**Finding the strain along [010] under uniaxial stress for a target minimum direct gap in SiGeN2O (Cm)**

The workflow varies the strain along [010] under uniaxial stress for SiGeN2O (Cm). It stops when the calculated minimum direct gap is within 0.020 eV of 5.444 eV. All runs use GLLB-SC in GPAW. Structure relaxation was done in a separate step with PBE. Calculations are restricted to the settings -1.5, 0, +1.5 and +3 %.

The search starts at 0 %. The result is 5.589 eV. The first value exceeds the target. To find the direction, a second run is made at -1.5 %. Its result is 5.691 eV. A linear estimate from the last two runs puts the target near +2.1 %. The closest setting that can be used is +1.5 %. It gives 5.454 eV. The result is close enough to the target. The search finishes after three runs.